The aim was a lattice parameter a of 3.80 Å for GaInS2 (single layer), within 0.01 Å, by varying the share of S replaced by Se. Calculations used PET-OMAD-S in UPET. Only 0, 25, 50, 75 and 100 % are available as settings for the runs.

A first calculation at 75 % yields 3.83 Å. Since the result is too high, we tried 100 % to see the trend. It gives 3.88 Å. A straight line through the last two runs reaches the target at about 60 %. The nearest available setting is 50 %, which gives 3.79 Å. The target was 3.80 Å, and this result is within the tolerance. The search ended after three runs.